Calculations with PET-MAD-S 1.6+D3(BJ), run in UPET 0.3.1, are used here to find the pressure that brings the volume per atom of SnS2 (Fd-3m) to 22.6 Å³ within 0.1 Å³. The search is confined to 0, 1, 2 and 3 GPa, as these are the only settings at which runs can be made.

The first run, at 0 GPa, gives 23.1 Å³.

It is well established that pressure lowers the volume per atom. Given that the current value is too high, 1 GPa is the natural next choice, and it yields 22.6 Å³.

With that, the target of 22.6 Å³ is met within the tolerance after two runs.